A transverse speed of sound of 1.682 km/s, within 0.080 km/s, is to be found among 11 crystals of space group P1. Calculations with PET-OMat-S in UPET are carried out for one candidate at a time.

The mean nearest-neighbour distance of each candidate is known from earlier calculations and is listed in the table below.

```
candidate      mean nearest-neighbour distance (Å)
Si3Ge2Sn2PbC4                                2.071
MgZn3Ge2Sn2N8                                1.971
In4TeSeS4                                    2.630
Co6PtRh4Ir                                   2.551
MgZnCd2Te3S                                  2.571
BeCu2GeTeSe3                                 2.347
Zr2HfSi3N8                                   1.810
Li4SiGeS6                                    2.237
TlAgTeS                                      2.627
CuAg2HgAs2S6                                 2.348
YZn2InSi2N6                                  1.869
```

Among crystals of space group P1, earlier results indicate that the transverse speed of sound is mostly lower where the mean nearest-neighbour distance is larger. The candidates are selected with this in mind.

As the first candidate, Li4SiGeS6 is taken. Its transverse speed of sound comes out as 2.784 km/s. The value is too high. The next candidate is therefore In4TeSeS4, whose mean nearest-neighbour distance is larger, at 2.630 Å, and for which 1.714 km/s is obtained. This crystal is therefore the one that was sought, and the search ends.